At what thickness of a film with (0001) faces is the mean nearest-neighbour distance of LiNbO3 (R-3) 1.924 Å, to within 0.001 Å? We find out with PBEsol calculations in Quantum ESPRESSO. Runs are possible only at 4.7, 9.4, 14.2 and 18.9 Å.

A run at 14.2 Å opens the search with 1.921 Å. The result falls short of the target. With one run the direction is unknown, so the next run uses 18.9 Å, which gives 1.924 Å. The value falls within the tolerance. No further run is needed.